We want to find the thickness of a film with (110) faces that brings the mean nearest-neighbour distance of CdO (zinc blende) to 2.1216 Å, within 0.0020 Å. The mean nearest-neighbour distance is calculated with PET-OMAD-S, using UPET. Calculations can be run only at the following settings: 5.5, 7.3, 9.1 and 10.9 Å.

A first run at 5.5 Å gives 2.1062 Å.

The starting setting sat at the edge of what is available, and the value it produced is too low. That leaves only settings on one side. Running 9.1 Å next gives 2.1364 Å.

The results at 5.5 Å and 9.1 Å bracket the target. A run at 7.3 Å, between them, gives 2.1222 Å.

That is within the accepted range of the target, so the search finishes here.